The task: find the biaxial strain in the (001) plane at which CdCu2SnSe4 (I-42m) has a density of 5.80 g/cm³, give or take 0.01 g/cm³. Each trial is an r2SCAN calculation run in the unnamed plane-wave code. For this exercise, a calculation can be done at -2.4, -1.6, -0.8 and 0 %, but not in between or beyond these values.

At 0 %, the first calculation gives 5.70 g/cm³. The current value is too low, and stretching a crystal usually lowers its density. Both together point to -0.8 % as the next setting. Running it gives 5.73 g/cm³. A straight line through the last two runs reaches the target at about -2.67 %. The nearest available setting is -2.4 %, and it gives 5.80 g/cm³. The result falls within the tolerance, so the search is finished after three runs.

The runs described above are summarised below, from first to last.

```
strain (%)  density (g/cm³)
0                      5.70
-0.8                   5.73
-2.4                   5.80
```